We seek, among 14 crystals that contain sodium, a crystal whose band gap is 1.99 eV to within 0.20 eV. Each candidate is calculated in turn using r2SCAN+rVV10 in VASP. Before the calculations, each structure was relaxed using PBEsol. Known values of the mean atomic mass for the candidates are as follows.

```
candidate         structure  mean atomic mass (u)
Cs2NaInF6             Fm-3m                 51.76
NaHS                 P2_1/m                 18.69
Na2MnF4              I4/mmm                 25.27
NaO                   P-62m                 19.49
Na2FeO3              Cmc2_1                 24.97
NaTlO                P4/nmm                 81.12
NaCrS2                 R-3m                 34.78
NaAgF3     cubic perovskite                 37.57
Na2TeH2O                 Pm                 31.93
NaTiS2                 R-3m                 33.74
Na2AlIn               I-4m2                 46.95
Na4IrRuO6                C2                 40.10
NaAgO                P4/nmm                 48.95
NaLaTa2O6             Fm-3m                 61.98
```

The choice is guided by a trend seen in earlier results for crystals that contain sodium: a higher mean atomic mass mostly comes with a smaller band gap.

For NaCrS2, the first candidate, the calculation gives 1.74 eV. This is too low, so a crystal with a lower mean atomic mass is tried next: Na2TeH2O, whose mean atomic mass is 31.93 u. It gives 1.77 eV. The result falls short of the target. We therefore choose Na2MnF4, whose mean atomic mass is lower (25.27 u), and obtain 2.01 eV. Since this agrees with the target 1.99 eV, the crystal sought has been found.